A target volume per atom for Ga5SbAs4 (R3m) and the strain along [0001] under uniaxial stress that yields it

The task is to find the strain along [0001] under uniaxial stress at which Ga5SbAs4 (R3m) has a volume per atom of 24.915 Å³. A deviation of 0.030 Å³ is allowed. Each run uses GFN1-xTB in tblite. Only a fixed set of settings is available. These are -2.4, -1.2, 0, +1.2 and +2.4 %.

The first run is at +1.2 %. It gives 25.228 Å³. The last result was too high. The next step follows from the fact that stretching a crystal usually gives it more volume. We therefore try 0 %. The run gives 25.073 Å³.

The last two runs give a linear estimate of about -1.2 %. The nearest available setting is -1.2 %. There we get 24.919 Å³. This result matches 24.915 Å³ within the tolerance. So the search is complete.